# A search through crystals of space group I4/mmm that contain copper for a specific product of resistivity and mean free path

Out of 9 crystals of space group I4/mmm that contain copper, the goal is one with a product of resistivity and mean free path of 10.06 ×10⁻¹⁶ Ω m², within 0.20 ×10⁻¹⁶ Ω m². Candidates are calculated one after another with r2SCAN in the unnamed plane-wave code. Earlier calculations give the following volumes per atom for the candidates:

```
candidate  volume per atom (Å³)
Cu3Ge                    12.366
Cu3Sn                    13.994
Cu2Pt                    12.750
Cu3Si                    11.594
Ta3Cu2                   15.565
Cu2PtRh                  13.118
CuPd2                    13.812
CaCu2Ge2                 17.235
InNi2Cu                  12.905
```

Among crystals of space group I4/mmm that contain copper, a larger volume per atom has mostly gone together with a larger product of resistivity and mean free path in earlier results, and we can use that to pick candidates. The first candidate is Cu3Ge, and its product of resistivity and mean free path comes out at 9.28 ×10⁻¹⁶ Ω m². We are below the target, so I chose InNi2Cu, which has a larger volume per atom (12.905 Å³). The calculation gives 10.08 ×10⁻¹⁶ Ω m². So this crystal is the one, found after two runs.